We search 13 crystals that contain oxygen for a mean nearest-neighbour distance of 2.30 Å, within 0.03 Å, calculating one candidate after another with MACE-MPA-0+D3(BJ) as implemented in MACE. Each candidate's mean atomic mass is known in advance, as the following table shows.

```
candidate,structure,mean atomic mass (u)
MgZnH4O4,C2/m,15.8
ZrHf2SiO8,I-4,50.4
Sc2O3,R-3,27.6
Ba2ZrSnO6,Fm-3m,58.1
Cs2BiSbO4,C2,82.6
Sr3ZrTi2O9,P-3m1,39.6
La2Y2Sc3AlO12,P-4,40.5
NbBO4,I4_1/amd,28.0
MgZnGe2O6,R3,33.1
LuBiS2O,P4/nmm,92.8
Zn6WO8,Fm-3m,46.9
BaCaHf2O6,I-42m,63.0
Mg4HfTiO8,P222_1,32.3
```

Earlier results for crystals that contain oxygen show that those with a higher mean atomic mass mostly have a larger mean nearest-neighbour distance, which helps guide the choice here.

1. The search opens with Ba2ZrSnO6, and its mean nearest-neighbour distance is 2.26 Å.
2. The last result is too low, which points to a crystal with a higher mean atomic mass. For BaCaHf2O6, with 63.0 u, we get 2.19 Å.
3. This moves away from the target despite the rule of thumb, a reminder that the mean atomic mass is only a rough guide. We continue with BaCaHf2O6 set aside. Since the result is below the target, the next candidate should have a higher mean atomic mass. We pick Cs2BiSbO4 (82.6 u), which gives 2.29 Å.

So this crystal is the one sought, found in three runs.